At which biaxial strain in the (001) plane does the c-axis lattice thermal conductivity at 300 K of SiO2 (rutile) reach 102 W/(m K), within 2 W/(m K)? We answer this with PBEsol calculations in Quantum ESPRESSO. We can run the calculation at -0.8, 0, +0.8 and +1.6 %, but not at any other setting.

The search begins at +1.6 %, which gives 91 W/(m K).

Run one was made at the edge of the available settings. Its value was too low, which leaves settings on one side only. Setting 0 % comes next and gives 113 W/(m K).

A linear estimate from the last two runs puts the target near +0.80 %. We run at +0.8 %, the closest available setting, and obtain 102 W/(m K).

The result is close enough to 102 W/(m K), and no further runs are needed.